Worked exercise: from a list of 14 crystals that contain oxygen, identify one with a shear modulus of 66.9 GPa, give or take 2.0 GPa. The calculations use MACE-MPA-0 in MACE and are done one by one.

The table below gives the formation energy of each candidate, taken from earlier calculations.

<table>
<tr><th>candidate</th><th>structure</th><th>formation energy (eV/atom)</th></tr>
<tr><td>KZrTiSnO6</td><td>Cm</td><td>−2.5207</td></tr>
<tr><td>La2ScAlO6</td><td>P2_1/c</td><td>−3.5639</td></tr>
<tr><td>CaZnPt3O8</td><td>R3m</td><td>−1.2063</td></tr>
<tr><td>NaCu3O2</td><td>R-3m</td><td>−0.7288</td></tr>
<tr><td>Y2ScAlO6</td><td>R-3</td><td>−3.5104</td></tr>
<tr><td>Sr2OsGeO6</td><td>Fm-3m</td><td>−2.0492</td></tr>
<tr><td>ZrGe2SnO6</td><td>P4/mmm</td><td>−1.6261</td></tr>
<tr><td>Sc4ZnCdO8</td><td>F-43m</td><td>−3.0138</td></tr>
<tr><td>SrSn2PbO6</td><td>Amm2</td><td>−1.9517</td></tr>
<tr><td>Ba2TaRuO6</td><td>P4/mmm</td><td>−2.5479</td></tr>
<tr><td>La4Zr2HfO12</td><td>R-3</td><td>−3.6198</td></tr>
<tr><td>NaLaNb2O6</td><td>P4/mmm</td><td>−2.7767</td></tr>
<tr><td>Sr2HfTiO6</td><td>Amm2</td><td>−3.4025</td></tr>
<tr><td>Lu3GaO6</td><td>R3</td><td>−3.3225</td></tr>
</table>

For crystals that contain oxygen, earlier results indicate that the shear modulus is mostly lower where the formation energy is higher. We let this steer the search.

1. For the first candidate, NaCu3O2, we obtain a shear modulus of 6.1 GPa.
2. The target has not been reached, and so the next choice is Sc4ZnCdO8, with a lower formation energy (−3.0138 eV/atom). This gives 58.0 GPa.
3. Drawing a straight line through the two most recent results, we expect the target near a formation energy of −3.4056 eV/atom. The closest remaining candidate is Sr2HfTiO6, at −3.4025 eV/atom, which yields 78.7 GPa.
4. From a linear estimate, a formation energy of about −3.1809 eV/atom should hit the target. Of the remaining crystals, Lu3GaO6 is closest at −3.3225 eV/atom, and its result is 68.5 GPa.

This is the crystal that meets the target of 66.9 GPa, and we stop after four runs.